Finding a crystal with a set band gap among crystals of space group Cmmm that contain nitrogen

Which of 8 crystals of space group Cmmm that contain nitrogen has a band gap of 0.431 eV, to within 0.030 eV? We calculate the band gap with PBEsol in ABINIT, one candidate at a time.

Below is the formation energy of each candidate, taken from earlier calculations.

```json
[
  {"candidate": "Y2ScAlN4", "formation energy (eV/atom)": -1.56},
  {"candidate": "HfTi3N4", "formation energy (eV/atom)": -1.94},
  {"candidate": "Ti3NbN4", "formation energy (eV/atom)": -1.79},
  {"candidate": "ScAlGa2N4", "formation energy (eV/atom)": -0.94},
  {"candidate": "Hf2TiNbN4", "formation energy (eV/atom)": -1.76},
  {"candidate": "ScAlIn2N4", "formation energy (eV/atom)": -0.65},
  {"candidate": "YSc2InN4", "formation energy (eV/atom)": -1.42},
  {"candidate": "ZrTi3N4", "formation energy (eV/atom)": -1.92}
]
```

Among crystals of space group Cmmm that contain nitrogen, a higher formation energy has mostly gone together with a larger band gap in earlier results, and this guides our choice.

1. Our first candidate, Ti3NbN4, has a band gap of 0.000 eV.
2. The result is below the target. We therefore try YSc2InN4, with a higher formation energy of -1.42 eV/atom, and obtain 0.711 eV.
3. A straight line through the last two results puts the target at a formation energy of about -1.57 eV/atom. Among the crystals left, Y2ScAlN4 comes nearest, with -1.56 eV/atom, and it gives 0.316 eV.

With three runs completed, the search has found nothing, and it is worth seeing why it stops. The rule guiding the search, applied to the results so far, calls for a formation energy between -1.56 eV/atom and -1.42 eV/atom when aiming at 0.431 eV. No untried candidate falls between those values. The closest we came was 0.316 eV, for Y2ScAlN4.